This search targets an in-plane stress of −11.6 GPa (within 1.0 GPa) for Nb2W3 (Fmmm) by varying the biaxial strain in the (001) plane. All runs use PET-MAD-S 1.6 in UPET. Calculations were feasible at -3, -1.5, +1.5 and +3 % and at no other setting.

My first run, at +1.5 %, gives 4.4 GPa. At this point my result was too high. It is known that more stretching needs more tensile stress, so the next setting I chose was −1.5 %, and it yielded −5.2 GPa. Following a straight line through the last two runs, the target should lie near −3.5 %. The nearest available setting, −3 %, gives −11.4 GPa. The result agrees with −11.6 GPa within the tolerance, which concluded the search. In total I made three runs.